Using VASP 6.6.1 with r2SCAN, we search for the biaxial strain in the (0001) plane at which the minimum direct gap of NaSbO3 (R-3) equals 3.656 eV, allowing 0.020 eV. Runs can be performed at -1, -0.5, 0, +0.5 and +1 %, but not at any intermediate setting.

At +1 %, the first result is 3.572 eV. A value that is too low at an end setting leaves only one direction open. Moving that way, we try 0 % next and find 3.732 eV. By a linear estimate the target lies near +0.47 %. The nearest setting we can use is +0.5 %, which gives 3.649 eV. This is within the tolerance, so the search ends here after three runs.